Which of 8 crystals of space group I-42d has a minimum direct gap of 1.029 eV, within 0.090 eV? Minimum direct gap is calculated one candidate at a time with SG4 in VASP.

Each candidate with its known mean atomic mass:

| candidate | mean atomic mass (u) |
|---|---|
| ScCuSe2 | 67 |
| Zn2GeO4 | 38 |
| Mg2GeO4 | 26 |
| MgGeP2 | 40 |
| MgGeN2 | 31 |
| Cd2GeO4 | 52 |
| ZnSnP2 | 62 |
| SiO2 | 20 |

The choice is guided by earlier results for crystals of space group I-42d: where the mean atomic mass is higher, the minimum direct gap is mostly smaller. The first candidate, ZnSnP2, gives 0.885 eV. The result is too low, so Cd2GeO4 follows, its mean atomic mass lower at 52 u. Result 1.085 eV. It is within tolerance, so this is the crystal sought.